# Finding the biaxial strain in the (001) plane that gives TiSn3Se7S (Pm) the wanted extinction coefficient at 589 nm

The question addressed here is at which biaxial strain in the (001) plane the extinction coefficient at 589 nm of TiSn3Se7S (Pm) reaches 1.331, within 0.020, and calculations with VASP at the rev-vdW-DF2 level are used to answer it. In practice this question can only be addressed at -2.4, -1.6, -0.8 and 0 %, since these are the only settings at which runs are possible.

At 0 %, the initial calculation yields 1.545. A value that is too high at the very end of the range leaves only the settings on one side to be tried, and the search accordingly moved to -0.8 %, where the result was 1.463. On a linear estimate the target lies at about -2.09 %, and at -2.4 %, the nearest setting available, one obtains 1.274. The last two results, joined by a straight line, point to a setting of about -1.92 %. The nearest one, -1.6 %, gives 1.378. Although the neighbouring settings -2.4 % and -1.6 % bracket the target of 1.331, neither result lies within the tolerance, so no setting meets the requirement. Of the two, -1.6 % comes closest with 1.378, and linear interpolation places the target at about -1.96 %.